The aim was to find, among 11 crystals that contain zinc, a crystal with a Debye temperature of 247 K within 7 K. Calculations used PET-MAD-S 1.6+D3(BJ) in UPET, one candidate after another. The table below lists the mean nearest-neighbour distance of each candidate from earlier calculations.

| candidate | structure | mean nearest-neighbour distance (Å) |
|---|---|---|
| Zn3Be2SeS4 | R3m | 2.1983 |
| ZnCdAsI | R3m | 2.5170 |
| Ba7SrZn4S12 | Pm | 2.6048 |
| ZnCd4Te4Se | I-4m2 | 2.7191 |
| MgZnCd2Te4 | I-4 | 2.7001 |
| ZnHgTeSe | R3m | 2.5914 |
| ZnS | R3m | 2.3219 |
| ZnCd2Te3 | Cmc2_1 | 2.6931 |
| BaZnPF | P4/nmm | 2.5429 |
| MgZnSe2 | P-6m2 | 2.5096 |
| ZnInAsSe | R3m | 2.4818 |

For crystals that contain zinc, earlier results show that the Debye temperature is mostly lower where the mean nearest-neighbour distance is larger. The search made use of this.

For ZnHgTeSe, the first candidate, the Debye temperature is 173 K. The value is too low. The next candidate, ZnInAsSe, has a smaller mean nearest-neighbour distance of 2.4818 Å and gives 243 K. This crystal meets the target of 247 K, and the search ends.